A search through crystals that contain gallium for a wanted band gap

The question in this part is which of 13 crystals that contain gallium has a band gap of 3.452 eV, within 0.100 eV, where the band gap is calculated for one candidate at a time with r2SCAN in VASP 6.6.1.

The table below lists the known mean atomic mass of all the candidates.

```
candidate	mean atomic mass (u)
GaInS2 (P4/mmm)	62.2
AlGaIn2As3P (Cm)	72.8
YAlGaInO6 (R3)	39.6
Al4GaSb2AsP2 (C2)	55.8
Sc2GaInCd2C4 (I-42m)	54.7
GaIn2SbN2 (Imm2)	74.9
Ga2InN3 (C222_1)	49.4
Al5GaAs6 (Cm)	54.5
YGaN2 (P-4m2)	46.7
Ga2In2SbAsP2 (P1)	78.5
Al2GaBSb4 (Cm)	77.7
BaGa3Au2 (P-3m1)	123.4
GaSnBO4 (Pnma)	37.6
```

Among crystals that contain gallium, previous results suggest that when the mean atomic mass is higher, the band gap is mostly smaller, so this relation was used to select candidates.

1. I started with AlGaIn2As3P, and its band gap comes out as 0.942 eV.
2. Since the result is too low, I chose a crystal with a lower mean atomic mass next, namely YAlGaInO6 (39.6 u), and it gives 3.474 eV.

That is within the tolerance, which identifies this crystal as the one being searched for.